The aim is to find the number of layers at which MoS2 (P6_3/mmc) has a minimum direct gap of 2.401 eV, within 0.004 eV. Each run is an HSE06@PBE calculation in GPAW 26.7.0. The structures were relaxed with a different method, PBE+D3(BJ), before these calculations. A run can be set up at 1, 2, 3 and 5 layers, but not at any other setting.

The first setting is 5 layers, and it gives 2.359 eV.

An end setting was tried first, and the value it gave lies below the target. The remaining candidates are therefore all on one side. 2 layers is next and yields 2.399 eV. That meets the target within the tolerance, so the search finishes with two runs.